**Finding the pressure that gives Al2GaAs2P (P3m1) a chosen density**

Sought: the pressure at which Al2GaAs2P (P3m1) has a density of 3.848 g/cm³, within 0.005 g/cm³. Calculations with r2SCAN in GPAW. Calculations can be run at 0, 0.5, 1 and 2 GPa and at no other settings.

Run 1 at 0.5 GPa: 3.835 g/cm³. The result is too low, and pressure raises the density. The search therefore continues with 2 GPa, giving 3.902 g/cm³.

A straight line through the last two results points to about 0.79 GPa. The nearest setting, 1 GPa, gives 3.858 g/cm³. Search ended without a match. Results for the adjacent settings 0.5 GPa and 1 GPa enclose 3.848 g/cm³ but are outside tolerance. 1 GPa comes closest with 3.858 g/cm³, and a straight line between the two crosses the target near 0.78 GPa.

Below are all runs, in the order they were made.

```
pressure (GPa)	density (g/cm³)
0.5	3.835
2	3.902
1	3.858
```